Density of WMoS4 (P-6m2) as a function of biaxial strain in the (0001) plane

The search described here concerns the biaxial strain in the (0001) plane at which the density of WMoS4 (P-6m2) attains 6.427 g/cm³, allowing a deviation of 0.010 g/cm³. It relies on calculations with PBE+D3(BJ), run in the unnamed code. Calculations can be performed only at the following settings: 0, +0.75, +1.5 and +2.25 %.

The starting point is 0 %, which gives 6.500 g/cm³.

The result so far is too high. The relation that stretching a crystal usually lowers its density determines the side on which the search continues, and the calculation at +0.75 % yields 6.420 g/cm³.

With this result the target of 6.427 g/cm³ is met within the tolerance, and the search is complete.